Calculations with SevenNet-0 in SevenNet are used to determine the thickness of a film with (110) faces at which the surface energy of LiCl (rock salt) equals 0.233 J/m², within 0.004 J/m². The settings at which a calculation may be performed are restricted to 3.6, 7.2, 10.7 and 14.3 Å.

A first run is made at 7.2 Å, and a value of 0.292 J/m² is obtained. This is too high, and from a single run the direction of the next step cannot be known. A second run is therefore made at 3.6 Å, giving 0.231 J/m². Since this lies within the tolerance, no further run is needed.